To find a crystal among 9 crystals of space group P2_1/c whose minimum direct gap equals 1.6 eV within 0.2 eV, we calculated the minimum direct gap candidate by candidate using HSEsol in VASP. The structures entering the calculations were taken from an earlier relaxation with PBEsol. The known values of the mean atomic mass for the candidates are collected in the following table.

```
candidate	mean atomic mass (u)
Pb2O3	92.5
ZrO2	41.1
TiGeO4	30.7
TiO2	26.6
IrAs2	114.0
Sc2ZnSiO6	27.9
FeSbS	69.9
OsSbSe	130.3
HfO2	70.2
```

Earlier results for crystals of space group P2_1/c show that those with a higher mean atomic mass mostly have a smaller minimum direct gap, and this trend guided the choice among the candidates.

The first candidate, TiGeO4, gives a minimum direct gap of 3.1 eV. As the value lies above the target, the search continued with FeSbS, which has a higher mean atomic mass of 69.9 u and gives 1.7 eV. With agreement within the tolerance, this crystal is the one sought, found after two runs.